PBEsol calculations with VASP locate the thickness of a hydrogen-capped film with (001) faces giving SiGe (C2/c) a minimum direct gap of 1.1 eV (tolerance 0.1 eV). Calculations are available only at 5.6, 8.3, 11.1 and 13.9 Å.

Starting at 8.3 Å gives 1.4 eV. Since the result is too high and a single run fixes no direction, 5.6 Å is tried next and gives 2.1 eV.

The step went the wrong way, so 11.1 Å, on the other side, follows. It gives 1.1 eV. This is within tolerance, and the search ends.

The complete sequence of runs is given in the following table.

| thickness (Å) | minimum direct gap (eV) |
|---|---|
| 8.3 | 1.4 |
| 5.6 | 2.1 |
| 11.1 | 1.1 |